# Tuning the mean nearest-neighbour distance of ZnTe (zinc blende) by changing the biaxial strain in the (001) plane

In this example, the question is at which biaxial strain in the (001) plane the mean nearest-neighbour distance of ZnTe (zinc blende) reaches 2.616 Å, within 0.001 Å. To answer it, we run calculations with bond-order in LAMMPS. Before you choose, check which settings are available. The calculations exist only for 0, +0.8, +1.6 and +2.4 %.

As a first run, we take 0 %. This gives 2.611 Å.

So far the value is too low. Since stretching a crystal usually moves its atoms apart, the next setting should lie on the side this points to, so we try +1.6 %. It gives 2.621 Å.

From the last two runs, a linear estimate puts the target at roughly +0.80 %. We take +0.8 %, the nearest available setting, and obtain 2.616 Å.

Here the result matches the target of 2.616 Å within the tolerance, and the search ends.